In this exercise, the biaxial strain in the (100) plane is varied until the density of HfTaMoSi6 (P2) equals 7.61 g/cm³ within 0.02 g/cm³. The values are calculated with SevenNet-0 using SevenNet. Calculations are available only at the following settings: 0, +1.2, +2.4 and +3.6 %.

At +2.4 %, the initial run gives 7.64 g/cm³.

Because stretching a crystal usually lowers its density, a result that is too high tells us on which side of the current setting to look. The next run uses +3.6 % and yields 7.55 g/cm³.

The search ends without a suitable setting. The results for +2.4 % and +3.6 %, which are adjacent settings, lie on either side of 7.61 g/cm³, yet neither is within the tolerance. Of the two, +2.4 % comes closest, giving 7.64 g/cm³. Interpolating linearly between them, one would reach the target at about +2.8 %.